**Target mean nearest-neighbour distance for ZrC (rock salt): search over share of Zr replaced by Nb**

This search targets a mean nearest-neighbour distance of 2.2932 Å, within 0.0060 Å, for ZrC (rock salt), varying the share of Zr replaced by Nb. All runs use PBE in VASP 6.6.1. Runs can be performed at 0, 33.3, 66.7 and 100 %, and at no other setting.

Run 1 is made at 0 % and gives 2.3551 Å. The first run used the extreme setting at one end of the available range, and its value was already too high. Only settings on one side of it could therefore bring the value down, and the next run used 66.7 %, which gave 2.2582 Å. Linear estimation from the last two runs places the target near 43 %. The closest available setting, 33.3 %, gives 2.2948 Å. The deviation from the target is within the tolerance. The search therefore ends.